Crystals that contain zinc: selection by minimum direct gap

Which of 15 crystals that contain zinc has a minimum direct gap of 2.56 eV, within 0.10 eV? To answer this, the minimum direct gap is computed with PBE, using GPAW, for one candidate at a time. Before these calculations, the structures had been relaxed with PBEsol. Before the search, the mean atomic mass of all candidates is known. The values are given below.

```
candidate         mean atomic mass (u)
ZrZnAl2N4 (Pm)                      33
MgZn5S6 (P3m1)                      45
TiZnI6 (R-3)                       109
ZnGe2SnN4 (Cm)                      48
ZnSnO3 (Pnma)                       46
Zn4Hg4Se3S5 (Cm)                    91
Zn2CdTe3 (I-4m2)                   104
ZnGeO3 (R3c)                        37
MgZnSeS (R3m)                       50
MgZnSi2N4 (P2_1)                    25
Zn2Sn3O8 (C2/m)                     47
ZnWO4 (F-43m)                       52
MgZnH3F (Amm2)                      19
MgZnSe2 (R-3m)                      62
Zn4CdS5 (P3m1)                      53
```

The choice is guided by earlier results for crystals that contain zinc, in which a higher mean atomic mass was mostly accompanied by a smaller minimum direct gap.

The calculation for Zn2Sn3O8, the first candidate, gives 1.50 eV.

The value falls short of the target. The next choice is MgZnSi2N4, which has a lower mean atomic mass of 25 u, and the calculation gives 4.07 eV.

The last two results, joined by a straight line, indicate a mean atomic mass of about 38 u. The next candidate is therefore ZnGeO3, whose mean atomic mass of 37 u is closest, and the calculation gives 1.68 eV.

From the last two results, a linear estimate puts the target at a mean atomic mass of about 33 u. The best match among the remaining candidates is ZrZnAl2N4, with 33 u. It gives 2.52 eV.

This is close enough to the target of 2.56 eV, and the search among the crystals ends here.